**The band gap of MgSiO3 (Cmcm) as a function of the strain along [010] under uniaxial stress**

This section asks which strain along [010] under uniaxial stress gives MgSiO3 (Cmcm) a band gap of 5.07 eV, within 0.02 eV. Each run is a PBEsol+D3(BJ) calculation in GPAW 26.7.0. All calculations start from structures that had already been relaxed with r2SCAN. We can run calculations at -1, 0, +1 and +2 %, and at no other settings.

Our first run is at −1 % and gives 5.15 eV. With the first run already at an end of the range and its value too high, there was just one direction left to go. Moving that way to 0 % gave 5.06 eV. The result falls within the tolerance, which completes the search in two runs. An interpolation between the runs places the exact value of 5.07 eV at roughly −0.11 %.